Finding the strain along [110] under uniaxial stress at which AlSb (zinc blende) reaches a given transverse strain

Problem: find the strain along [110] under uniaxial stress for which the transverse strain of AlSb (zinc blende) equals -0.4 % within a tolerance of 0.1 %. Calculations use PBEsol in GPAW. Consider only -3, -1.5, +1.5 and +3 %, since runs at any other setting are not possible here.

Start with -1.5 %. The result is 0.4 %.

The value so far is too high. Since a crystal that is stretched in one direction usually shrinks across it, the next setting is +1.5 %. It gives -0.4 %. This lies within the tolerance, and the search ends.